At what strain along [0001] under uniaxial stress does BaCO3 (R3m) have an effective electron mass of 0.866 mₑ, within 0.002 mₑ? Calculations with PBEsol in Quantum ESPRESSO answer this. Calculations are available only at the following settings: 0, +1.5, +3 and +4.5 %.

The search begins at +4.5 %, with a result of 0.808 mₑ. Too low a value at the very first setting, which lies at one end of the range, leaves settings on one side only. Of these, +1.5 % is tried next and gives 0.873 mₑ. Between +1.5 % and +4.5 % the target must be crossed. At +3 %, in that interval, the result is 0.867 mₑ. With that, the result lies within the tolerance, and the search stops after three runs.